A crystal with a chosen minimum optical phonon frequency among crystals with the wurtzite structure

The task is to find which of 13 crystals with the wurtzite structure has a minimum optical phonon frequency of 63.91 cm⁻¹, to within 6.00 cm⁻¹. We work through the candidates one by one. The calculations use MACE-MPA-0 in MACE 0.3.16.

For each candidate, the bulk modulus is already known from earlier calculations. The table shows these values.

```
candidate  bulk modulus (GPa)
MgS                      54.7
CdO                      91.3
MgSe                     47.9
CdTe                     33.1
InAs                     52.6
AlSb                     51.5
MgTe                     34.4
MgO                     120.3
CdS                      51.1
BP                      145.6
SiC                     217.8
AcN                      56.6
BAs                     165.5
```

Earlier results for crystals with the wurtzite structure show a trend. Those with a higher bulk modulus mostly have a higher minimum optical phonon frequency. I used this to choose the next candidate.

The first candidate is SiC. Its minimum optical phonon frequency comes out as 260.64 cm⁻¹. Since the result is too high, we look for a lower bulk modulus. MgS has 54.7 GPa. Its result is 94.35 cm⁻¹. This is too high. So we pick a crystal with a lower bulk modulus: CdTe, with 33.1 GPa. It gives 27.41 cm⁻¹. A linear estimate from the last two results gives a bulk modulus of about 44.9 GPa. MgSe is the closest of the remaining candidates, with 47.9 GPa. It gives 59.31 cm⁻¹. This is within the tolerance of the target. So this is the crystal we were looking for.